## Looking through crystals that contain indium for the right Young's modulus

This example shows how to search 12 crystals that contain indium for a Young's modulus of 236.66 GPa, to within 8.00 GPa, by calculating the Young's modulus of one candidate at a time with SevenNet-l3i5+D3(BJ) in SevenNet 0.13.0. The table below lists the formation energy of each candidate, taken from earlier calculations.

<table>
<tr><th>candidate</th><th>structure</th><th>formation energy (eV/atom)</th></tr>
<tr><td>GaIn4Sb5</td><td>I-4</td><td>-0.0474</td></tr>
<tr><td>Al3InO6</td><td>Cm</td><td>-2.6626</td></tr>
<tr><td>Ga3In2SbAs4</td><td>R3m</td><td>-0.1749</td></tr>
<tr><td>Sc3AlIn2N6</td><td>Cm</td><td>-1.1625</td></tr>
<tr><td>Na2InH4IO4</td><td>P4/nmm</td><td>-1.3409</td></tr>
<tr><td>ScAl2InO6</td><td>P-3m1</td><td>-2.8494</td></tr>
<tr><td>GaIn3Se3S</td><td>Pm</td><td>-0.5224</td></tr>
<tr><td>GaInSe2</td><td>Pm</td><td>-0.5109</td></tr>
<tr><td>AlInS3</td><td>Cm</td><td>-0.8853</td></tr>
<tr><td>ScGaIn4N6</td><td>P3</td><td>-0.3906</td></tr>
<tr><td>ScIn3O6</td><td>R-3</td><td>-2.1262</td></tr>
<tr><td>InBi2SbTe4S2</td><td>Pm</td><td>-0.3316</td></tr>
</table>

Earlier results for crystals that contain indium show that those with a higher formation energy mostly have a lower Young's modulus. We use this to guide our choice.

We start with AlInS3, whose Young's modulus comes out as 68.48 GPa. We are below the target, so we go to Al3InO6, whose formation energy is lower at -2.6626 eV/atom. This gives 193.15 GPa. That falls short of the target, so we choose a candidate with a lower formation energy, namely ScAl2InO6 at -2.8494 eV/atom. The calculation gives 239.51 GPa. The result is near enough to 236.66 GPa, and this crystal is the one we wanted.